Selection of a crystal by ionisation energy from films that contain hafnium

Among 15 films that contain hafnium, the search looks for an ionisation energy of 6.572 eV, allowing 0.100 eV. Each candidate is calculated separately with PBE in VASP. The crystal structures were relaxed beforehand with PBEsol.

Earlier calculations give the band gap of each candidate:

```
candidate        crystal structure                     film  band gap (eV)
Hf2N2O(100)                   C2/m                   17.8 Å           1.97
RbHfAgTe3(010)              P2_1/m                    8.3 Å           1.18
BaHfTe3(100)                  Pnma                   16.1 Å           0.74
ZrHfSe2O2(010)                   –   7 Å, Se at the surface           0.22
HfSiO4(110)               I4_1/amd                    4.7 Å           4.04
Hf3Si2O10(001)                   –   8 Å, Si at the surface           3.43
BaSrHf2O6(100)               I-42m                    8.7 Å           3.53
HfMoO5(100)                 Pmn2_1                    9.6 Å           1.50
HfTiO4(100)                  I-4m2                    5.8 Å           2.59
Hf2Ti2TeO7(100)                  –  12 Å, Te at the surface           0.49
Y2HfSiO7(010)                   Cm                    4.6 Å           3.17
HfSnO4(010)                      –   10 Å, O at the surface           1.41
BaHfN2(11-20)                  R3m                    3.6 Å           1.02
HfO2(100)                   Pca2_1                   10.4 Å           4.12
Cs2HfCl6(111)                Fm-3m                   17.8 Å           4.26
```

The choice of the next candidate follows a trend from earlier results for films that contain hafnium: where the band gap is larger, the ionisation energy is mostly higher as well.

First, Cs2HfCl6(111) is calculated. Result: 6.801 eV.

This is too high, so the next candidate has a smaller band gap: HfSiO4(110), with 4.04 eV. It gives 7.831 eV.

With HfSiO4(110), the value moved away from the target instead of toward it. The band gap is only a rough guide. The search proceeds. Since the value is above the target, the search moves to a smaller band gap. HfTiO4(100), at 2.59 eV, yields 6.608 eV.

With this result inside the tolerance, the crystal is identified and the search is complete after three runs.